Out of 13 crystals of three elements, we wanted the one whose density is 3.829 g/cm³, give or take 0.300 g/cm³. Each candidate was calculated in turn with rev-vdW-DF2, using CP2K 2026.2. The table below gives the mean atomic mass of each candidate, which was known in advance.

```
candidate	mean atomic mass (u)
ReMo3S8 (P-6m2)	60.88
PtWTe4 (P2/m)	148.22
WSnTe4 (P2/m)	135.49
YAuSn (half-Heusler)	134.86
HfTaN2 (P-3m1)	96.86
HfSiC2 (P3m1)	57.65
TaNbN (Cm)	95.95
WMo3S12 (P4)	53.53
ZnCd3Se4 (P3m1)	89.81
HfGe5N8 (I-4)	46.69
CdHg4Te5 (I-4m2)	155.28
GeSn3O8 (P2)	46.40
CaCuP (P6_3/mmc)	44.87
```

The choice is guided by earlier results for crystals of three elements: in those, a higher mean atomic mass mostly came with a higher density.

I started with YAuSn, which gives 8.840 g/cm³. Too high, so the next choice is a crystal whose mean atomic mass is lower. That is ReMo3S8, at 60.88 u, and it comes out at 5.621 g/cm³. This is more than the target, which points toward a lower mean atomic mass. GeSn3O8, with 46.40 u, gives 6.569 g/cm³. The rule of thumb did not hold for GeSn3O8, whose value moved away from the target. The mean atomic mass is only part of the picture, and the search goes on. With the result too high, CaCuP is chosen next for its lower mean atomic mass of 44.87 u. It gives 4.031 g/cm³. This is close enough to the target of 3.829 g/cm³, so the search ends here, after four runs.